Calculations with MACE-MPA-0 in MACE 0.3.16 are used to identify, among 14 crystals of space group P4/mmm that contain tellurium, a crystal with a mean nearest-neighbour distance of 2.8057 Å, within 0.0300 Å. Candidates are taken one at a time.

For each candidate, the mean atomic mass is known in advance. The values are:

```json
[
  {"candidate": "Ca6P2TeC", "mean atomic mass (u)": 44},
  {"candidate": "AgSbTe2", "mean atomic mass (u)": 121},
  {"candidate": "CuGe3TeSe3", "mean atomic mass (u)": 81},
  {"candidate": "CdPb3Te2S2", "mean atomic mass (u)": 132},
  {"candidate": "Ca6TeCN2", "mean atomic mass (u)": 41},
  {"candidate": "InSnTe2", "mean atomic mass (u)": 122},
  {"candidate": "NaBiTe2", "mean atomic mass (u)": 122},
  {"candidate": "Pt2TeSe", "mean atomic mass (u)": 149},
  {"candidate": "Sn2Pb2Te3Se", "mean atomic mass (u)": 139},
  {"candidate": "Ge4Te3Se", "mean atomic mass (u)": 94},
  {"candidate": "CaTiTeO2", "mean atomic mass (u)": 50},
  {"candidate": "Ge2SnTe3", "mean atomic mass (u)": 108},
  {"candidate": "Sc8Te3SO8", "mean atomic mass (u)": 45},
  {"candidate": "Zn3SnTe4", "mean atomic mass (u)": 103}
]
```

The choice was guided by a trend found in earlier results for crystals of space group P4/mmm that contain tellurium: where the mean atomic mass is higher, the mean nearest-neighbour distance is mostly larger as well. Starting with Ca6TeCN2, the calculated value is 2.5452 Å. This result is too low, so a crystal with a higher mean atomic mass is taken next: CuGe3TeSe3, with 81 u. It gives 2.7752 Å. A linear estimate from the last two results places the target near a mean atomic mass of 86 u. The closest remaining candidate is Ge4Te3Se (94 u), which gives 2.9177 Å. The search ended without a result. On the evidence of the computed values and the rule that guided the selection, the sought crystal would have a mean atomic mass between 81 u and 94 u, but none of the remaining untried candidates falls within that range. The closest value obtained was that of CuGe3TeSe3, at 2.7752 Å.